Which share of P replaced by N yields the wanted transverse speed of sound in ZrP (rock salt)

The goal is the share of P replaced by N at which ZrP (rock salt) has a transverse speed of sound of 4.60 km/s, to within 0.04 km/s. Each run uses PBEsol in VASP. Calculations can be done for 25, 50, 75 and 100 % and for no other setting.

The first run, at 50 %, gives 4.09 km/s. The value is too low, and one point gives no direction. A second run at 25 % gives 3.78 km/s. A straight line through the last two results points to 91 %. The nearest setting we can use is 100 %. It gives 4.61 km/s. The target is 4.60 km/s, and this result lies within the tolerance. We stop here.